Using UPET 0.3.1 with PET-MAD-S 1.6, I determine at which pressure the lattice parameter a of TaN (WC type) is 2.9287 Å, to within 0.0020 Å. My calculations are restricted to the settings 0, 3, 6 and 12 GPa, so I cannot evaluate any value in between.

I start at 0 GPa. The result is 2.9392 Å. So far the value is too high. It is known that pressure usually shortens the lattice parameters. I therefore choose 3 GPa as the next setting and obtain 2.9275 Å. With this the target is met, and I close the search after two runs. Interpolating between the runs, I would expect exactly 2.9287 Å at about 2.69 GPa.